Among 11 crystals that contain cobalt, we looked for one with a minimum optical phonon frequency of 98.6 cm⁻¹, allowing 3.0 cm⁻¹, and evaluated the candidates one by one with GFN1-xTB in tblite 0.8.0. The table gives the known mean atomic mass of every candidate.

```
candidate    structure  mean atomic mass (u)
Co3RhSi4            R3                    49
CoSi             P2_13                    44
Co3PdSi4            R3                    49
Co3PdSi4            Pm                    49
CoRu7             Amm2                    96
Co4Si3Ge            R3                    49
Co3PtSi4            R3                    61
CoSi2         fluorite                    38
Co2Ni2Si3Ge         Pm                    49
Co3IrSi4            R3                    60
Co3PtSi4            Pm                    61
```

Since crystals that contain cobalt with a higher mean atomic mass have mostly shown a lower minimum optical phonon frequency in earlier results, the candidates are chosen with this in mind.

Starting with CoSi2, we obtain 307.2 cm⁻¹. The result exceeds the target, so the next choice was CoRu7, with its higher mean atomic mass of 96 u. It gives 99.3 cm⁻¹. That is close enough to the target, 98.6 cm⁻¹, and the search ends with this crystal after two runs.